We looked for a crystal among 9 crystals of space group Ama2 that contain oxygen whose lattice parameter a is 7.0822 Å, within 0.0800 Å, calculating one candidate at a time using PBE in VASP.

For each candidate the mean atomic mass is already known. It is listed here.

| candidate | mean atomic mass (u) |
|---|---|
| MgCuO2 | 30.0 |
| La2YNbO7 | 52.0 |
| MgZnO2 | 30.4 |
| CaMgO2 | 24.1 |
| Al2PbO4 | 46.5 |
| Ga2PbO4 | 58.7 |
| MgCoO2 | 28.8 |
| MgZn2O3 | 33.8 |
| MgSnO2 | 43.8 |

Among crystals of space group Ama2 that contain oxygen, a higher mean atomic mass has mostly gone with a larger lattice parameter a in earlier results, and the search uses this.

1. The first candidate is MgZnO2, whose lattice parameter a comes out at 6.5725 Å.
2. The value falls short, which points to a crystal with a higher mean atomic mass. Next is MgZn2O3 (33.8 u), giving 5.6788 Å.
3. Contrary to the rule of thumb, MgZn2O3 took the value further from the target. The mean atomic mass is evidently not the only factor, so the search carries on. Since the value is too low, the next candidate should have a higher mean atomic mass. That is Al2PbO4, at 46.5 u, and it yields 8.5852 Å.
4. A straight line through the last two results puts the target at a mean atomic mass of about 39.9 u. Of the crystals left, MgSnO2 comes nearest (43.8 u), and it gives 7.0270 Å.

That settles it. This crystal is the one looked for, after four runs in total.